Locating the pressure at which Ru (hcp) reached the desired basal-plane Drude plasma energy

In this section, the pressure was sought at which the basal-plane Drude plasma energy of Ru (hcp) reached 8.61 eV to within 0.01 eV. The runs were made with PBEsol in GPAW. Only the settings 0, 2.5, 5 and 10 GPa were open to calculation.

Starting at 0 GPa, the calculation gave 8.55 eV. The opening run sat at the limit of the available settings and fell short of the target. With every remaining setting lying on one side, 2.5 GPa followed and gave 8.61 eV. It fell within the tolerance, so the search stopped at this point.